### Matching a wanted mean nearest-neighbour distance within crystals that contain silicon

The aim here is to find, among 13 crystals that contain silicon, one with a mean nearest-neighbour distance of 1.953 Å to within 0.030 Å. Each candidate gets its own PBE calculation in VASP, one after the other.

Below is the mean atomic mass for every candidate, known before the search starts.

```
candidate,mean atomic mass (u)
Co3PdSiGe (Pmma),64.0
Si3Ge3C2 (R3m),40.8
Nb2MoSi4Ge2 (Cm),59.9
PdIr3Si2Ge2 (Pm),110.6
ZrNbSi4 (F222),49.4
YCu2SiGe (I4mm),63.3
HfTaSi8C10 (Cm),35.2
Si3C2 (Imm2),21.7
Sr3LaSi8 (R32),52.2
PdSiGe (P4/nmm),69.0
Hf2SiGeO8 (Pmmm),48.8
HfSi3O8 (P3),32.6
Si4Sn5C3 (Cm),61.8
```

We lean on earlier results for crystals that contain silicon, in which a higher mean atomic mass mostly goes together with a larger mean nearest-neighbour distance. Starting with Si4Sn5C3, we get a mean nearest-neighbour distance of 2.104 Å. The value is too high, so we went for Sr3LaSi8, which has a lower mean atomic mass of 52.2 u. It gives 2.674 Å. With Sr3LaSi8, the value went the wrong way. So the mean atomic mass is only part of the picture, and we continue. To bring the value down to the target, we chose a crystal with a lower mean atomic mass, namely Si3C2 at 21.7 u. The result is 1.971 Å. This is the one we were looking for, found after three runs.